# Search over biaxial strain in the (110) plane for a set Fermi velocity of Rh (fcc)

Search for the biaxial strain in the (110) plane that brings the Fermi velocity of Rh (fcc) to 6.025 ×10⁵ m/s, within 0.020 ×10⁵ m/s, using OFR2 calculations in VASP 6.6.1. Possible settings for the runs: -2, -1, 0, +1 and +2 % only.

Run 1, at 0 %, gives 6.181 ×10⁵ m/s. Since the value is too high and one run cannot show the trend, a run at -1 % follows. It gives 6.267 ×10⁵ m/s.

The last two runs, joined by a straight line, meet the target at roughly +1.8 %. Using +2 %, the nearest available, gives 5.833 ×10⁵ m/s. From a linear estimate the target lies at about +0.7 %. The run at +1 %, as near as is available, gives 6.019 ×10⁵ m/s. That meets the target of 6.025 ×10⁵ m/s within tolerance. No further runs needed.

All runs described above are listed below in the order in which they were made.

```
strain (%)  mean Fermi velocity (×10⁵ m/s)
0                                    6.181
-1                                   6.267
2                                    5.833
1                                    6.019
```